It is to be found which of 10 crystals that contain lithium reaches a mean nearest-neighbour distance of 1.782 Å to within 0.040 Å. For this, PBE calculations in VASP are run on one candidate at a time. The table below lists the known mean atomic mass of each candidate.

```json
[
  {"candidate": "NaLiTe2 (P6_3/mmc)", "mean atomic mass (u)": 71.3},
  {"candidate": "LiAgSi2B2 (P-3m1)", "mean atomic mass (u)": 32.1},
  {"candidate": "Li2AgCl3 (C2/m)", "mean atomic mass (u)": 38.0},
  {"candidate": "LiTiC2O6 (R32)", "mean atomic mass (u)": 17.5},
  {"candidate": "Li3AlMo2As2O14 (P-1)", "mean atomic mass (u)": 27.9},
  {"candidate": "LiScBi2O7 (C2)", "mean atomic mass (u)": 52.9},
  {"candidate": "NaLiSi4N6 (Cm)", "mean atomic mass (u)": 18.9},
  {"candidate": "Li4Tl2CS (R-3m)", "mean atomic mass (u)": 60.1},
  {"candidate": "LiSc2AuO4 (C2/m)", "mean atomic mass (u)": 44.7},
  {"candidate": "LiYS2 (R-3m)", "mean atomic mass (u)": 40.0}
]
```

Earlier results for crystals that contain lithium show that those with a higher mean atomic mass mostly have a larger mean nearest-neighbour distance. This trend is used to guide the choice of candidates.

1. A first calculation was made for NaLiTe2, giving 2.986 Å.
2. Since the result was too high, Li3AlMo2As2O14 was chosen next for its lower mean atomic mass of 27.9 u. A value of 1.800 Å was obtained.

The target of 1.782 Å is met by Li3AlMo2As2O14, with 1.800 Å, after two runs in all.